### Tuning the mean nearest-neighbour distance of InCuAg (Cm) through the biaxial strain in the (001) plane

To find the biaxial strain in the (001) plane at which InCuAg (Cm) attains a mean nearest-neighbour distance of 2.706 Å, within 0.001 Å, we performed a series of r2SCAN calculations with the unnamed plane-wave code. Since runs are possible only at 0, +1, +2 and +3 %, the answer is restricted to these values.

The first calculation, at 0 %, gives 2.699 Å. It is known that stretching a crystal usually moves its atoms apart. As the current result was too low, this pointed to +1 % as the next setting, and the run there gave 2.703 Å.

A straight line through the last two results reaches the target at about +1.8 %. The nearest available setting is +2 %, which gives 2.705 Å. This is close enough to the target of 2.706 Å to fall within the tolerance, which ended the search.

For completeness, every run discussed in this section is collected in the following table, arranged in the order in which it was carried out.

| strain (%) | mean nearest-neighbour distance (Å) |
|---|---|
| 0 | 2.699 |
| 1 | 2.703 |
| 2 | 2.705 |